The biaxial strain in the (100) plane needed for a chosen strain normal to the plane in Si3Ge5 (Pmm2)

Target: a strain normal to the plane of 0.685 % for Si3Ge5 (Pmm2), with a tolerance of 0.060 %. We vary the biaxial strain in the (100) plane and calculate each case with r2SCAN in VASP 6.6.1. The settings we can actually compute are -1.5, -0.75, +0.75 and +1.5 %, and no others.

Run one, at +1.5 %: -0.580 %. So far the result is too low. The physics helps here: a crystal that is stretched in a plane usually gets thinner across it. Following that, we run +0.75 % and obtain -0.304 %. A straight line through the last two runs reaches the target at about -1.94 %. The nearest available setting is -1.5 %, and it gives 0.690 %. That is within the tolerance, so the search stops here.